Goal: find the strain along [0001] under uniaxial stress at which MgZnSeS (P3m1) has a band gap of 1.76 eV (±0.01 eV). All runs used LDA (VWN) in FLEUR. The structures were relaxed with PBEsol beforehand. Runs are only available at -0.8, 0, +0.8 and +1.6 %.

At 0 % the result is 1.73 eV. Too low. With one point the direction is unclear, so a second run at +0.8 % gives 1.70 eV.

Drawing a straight line through the last two results gives about -0.80 %. At -0.8 %, the closest setting, the result is 1.76 eV. This is within the tolerance, and the search is done.

Every run above is in the table below, in the order it was made.

| strain (%) | band gap (eV) |
|---|---|
| 0 | 1.73 |
| 0.8 | 1.70 |
| -0.8 | 1.76 |